Selecting from crystals that contain sulfur for a required Grüneisen parameter

This section describes a search over 12 crystals that contain sulfur. The target is a Grüneisen parameter of 1.49, with a tolerance of 0.04, and each Grüneisen parameter is computed with PBEsol in VASP, one candidate at a time. The candidates and their shear modulus, as known from earlier calculations, are these:

```
candidate	structure	shear modulus (GPa)
Cd2TeS	P3m1	14.0
HfS	WC type	103.1
CdHgSeS	P3m1	14.8
MgCd3S4	P-4m2	17.5
CdHgS2	P3m1	16.5
NbCu3S4	P-43m	28.1
Na2In2SeS3	Cm	29.1
La4SeSO4	C2/m	52.0
KLaS2	R-3m	23.9
Zn3Te2S	I-4m2	26.4
ZnSO4	I-4	11.1
Cd3HgS4	P-4m2	17.1
```

Earlier results for crystals that contain sulfur show that those with a higher shear modulus mostly also have a larger Grüneisen parameter. We used this to guide the choice of candidates.

First we calculate NbCu3S4 and obtain 0.85. To bring the value up, we take La4SeSO4, which has a higher shear modulus (52.0 GPa). This gives 1.57. Too high, so we move to a lower shear modulus. The candidate Na2In2SeS3 has 29.1 GPa and gives 1.49. This is within the tolerance of the target value, so this crystal is the one we wanted and no further candidates need to be checked.